Setting the volume per atom of BP (zinc blende) through the share of P replaced by Sb

I search for the share of P replaced by Sb that gives BP (zinc blende) a volume per atom of 15.93 Å³, within 0.30 Å³. The runs use PET-OMAD-S in UPET 0.3.1. The available runs cover 0, 25, 50, 75 and 100 %, with nothing in between.

The first result, at 100 %, is 17.81 Å³.

The first run was made at an extreme of the available settings, and the value obtained was too high. Only the settings on one side therefore remain, and 75 % is taken next. It gives 16.00 Å³.

That is within the tolerance, and the search stops here.